The aim is to find, among 12 crystals that contain indium, a crystal whose mean nearest-neighbour distance equals 2.702 Å to within 0.030 Å. Candidates are evaluated successively by r2SCAN calculations with VASP 6.6.1. The mean atomic mass of each candidate, already known, is listed below.

| candidate | mean atomic mass (u) |
|---|---|
| InCuO2 (P6_3/mmc) | 52.59 |
| BaLaInO4 (I4mm) | 65.01 |
| Ga4In2Sb3AsP2 (P1) | 84.22 |
| LiInSe2 (I-42d) | 69.93 |
| In4As3P (Amm2) | 89.38 |
| GaInAs2 (R3m) | 83.60 |
| Al2In4B2Sb3As5 (Pm) | 79.67 |
| TaInSe2 (P-6m2) | 113.43 |
| In8CdHgSb8Se2 (Cm) | 118.18 |
| AlGaIn4Sb2As4 (P3m1) | 91.60 |
| Al5InP6 (Cm) | 36.30 |
| Na2InH4IO4 (P4/nmm) | 29.64 |

As earlier results for crystals that contain indium show, candidates whose mean atomic mass is higher usually have a mean nearest-neighbour distance that is larger as well. The search is steered by this trend.

Calculation of the mean nearest-neighbour distance of InCuO2, the first candidate, gives 1.923 Å. The value lies below the target. The next candidate, TaInSe2, has a higher mean atomic mass of 113.43 u and gives 2.693 Å. Accordingly, this is the crystal in question, and the search ends here.